Using PBE in Quantum ESPRESSO, we calculate the minimum direct gap of KHf2BiO6 (Amm2) at several settings of the pressure, looking for the one that gives 3.99 eV within 0.01 eV. Before these calculations, the crystal structures had been relaxed with a different method, PBEsol. Runs are available at 0, 5, 10 and 15 GPa and at no other settings.

Our starting point is 15 GPa, which gives 4.20 eV.

The value from the first run, made at the end of the range, is too high. The remaining settings all lie on one side, so 5 GPa comes next. It yields 4.06 eV.

From a linear estimate through the last two runs we get about 0.0 GPa, so we run at the nearest available setting, 0 GPa. It gives 3.99 eV.

That is within the tolerance, and no further runs are needed.

Below is the full list of runs from the steps above, kept in the order in which they were made.

| pressure (GPa) | minimum direct gap (eV) |
|---|---|
| 15 | 4.20 |
| 5 | 4.06 |
| 0 | 3.99 |